**Locating a crystal with a chosen density among crystals with the fluorite structure**

The question is which of 14 crystals with the fluorite structure has a density of 8.962 g/cm³, within 0.300 g/cm³. We calculate the density for one candidate at a time, with PET-OMat-S in UPET.

The following table gives the known mean atomic mass of the candidates.

| candidate | mean atomic mass (u) |
|---|---|
| ZrO2 | 41 |
| CoMo2 | 84 |
| LuH2 | 59 |
| NiW2 | 142 |
| MgO2 | 19 |
| NiCu2 | 62 |
| TiS2 | 37 |
| CdF2 | 50 |
| NbAl2 | 49 |
| TiCl2 | 40 |
| HfH2 | 60 |
| VH2 | 18 |
| IrSi2 | 83 |
| BaH2 | 46 |

To guide the choice, we rely on a trend seen in earlier results for crystals with the fluorite structure: where the mean atomic mass is higher, the density is mostly higher as well.

1. Run 1: NiW2, which gives 14.762 g/cm³.
2. Too high. The next candidate should have a lower mean atomic mass, so we take CoMo2, whose mean atomic mass is 84 u. Result: 8.848 g/cm³.

The calculation for CoMo2 gives 8.848 g/cm³, which meets the target of 8.962 g/cm³. In total, two runs were needed.